### Memo: biaxial strain in the (001) plane needed to reach a target volume per atom for TaMo2 (Fmmm)

To find the biaxial strain in the (001) plane that brings the volume per atom of TaMo2 (Fmmm) to 16.319 Å³ (within 0.020 Å³), a series of PBE calculations was run in CP2K. Only the following settings can be checked: -0.75, 0, +0.75 and +1.5 %.

A first calculation at 0 % returns 16.449 Å³. Current result: too high. It is known that stretching a crystal usually gives it more volume. That points to -0.75 %, which gives 16.320 Å³. This lies within tolerance of the target of 16.319 Å³, and the search ends after two runs.